Sought: the pressure that gives Zr2Fe2AsI (R3m) a minimum direct gap of 1.07 eV ± 0.02 eV. Method: PBE. Program: Quantum ESPRESSO 7.5. Calculations are available only at 0, 2.5, 5 and 10 GPa.

Run 1: 2.5 GPa, result 0.74 eV.

Below target, direction unknown. A second run at 5 GPa gives 0.86 eV.

A straight line through the last two runs reaches the target at about 9.4 GPa. The nearest available setting is 10 GPa, which gives 1.07 eV.

This meets the target within the tolerance. No further runs were made.